# Searching crystals of space group Cmcm for a target maximum atomic spin moment

This section describes a search over 9 crystals of space group Cmcm. The target is a maximum atomic spin moment of 1.5 μB, with a tolerance of 0.2 μB, and each maximum atomic spin moment is computed with PBE+U in VASP, one candidate at a time. From earlier calculations, the volume per atom of each candidate is already known. The values are listed below.

```
candidate	volume per atom (Å³)
NiSnSbF7	14.88
MnIn3Fe2O9	12.23
EuGa3Co2	17.09
Eu2Zn5Pb	23.11
Sr2Gd2Pd5P5	19.54
TaCrO3F2	13.63
GdRu2SiC	15.35
V2AlO5	11.04
NaZrMnF7	14.99
```

Among crystals of space group Cmcm, a larger volume per atom mostly goes with a larger maximum atomic spin moment, according to earlier results. This guided which candidate to try next. Our first candidate, NiSnSbF7, gives a maximum atomic spin moment of 1.8 μB. The result is above the target. We therefore pick TaCrO3F2, whose volume per atom is smaller at 13.63 Å³, and obtain 2.9 μB. The result for TaCrO3F2 moved away from the target, against the rule of thumb, so the volume per atom is not all that counts. We continue the search. Since the value is too high, the next choice is V2AlO5, with a smaller volume per atom of 11.04 Å³. Its result is 1.5 μB. That matches the target of 1.5 μB, and the search stops after three runs.